Bi2Te3 (single layer): finding the strain along a shortest lattice vector under uniaxial stress that gives the wanted minimum direct gap

I wanted the strain along a shortest lattice vector under uniaxial stress at which Bi2Te3 (single layer) has a minimum direct gap of 1.185 eV, to within 0.009 eV. To find it, I ran RPBE+D3 in GPAW 26.7.0. Before these calculations, the structures had been relaxed with PBEsol. The only settings available for runs are 0, +1, +2 and +3 %.

I began with +3 % and got 1.117 eV.

The next run uses +1 % and gives 1.244 eV. I chose it because the first run, made at the extreme setting, gave a result that was too low, so only settings on one side were left.

Drawing a straight line through the last two results puts the target near +1.9 %. So next is +2 %, giving 1.182 eV.

That is within the tolerance, so the search ends here.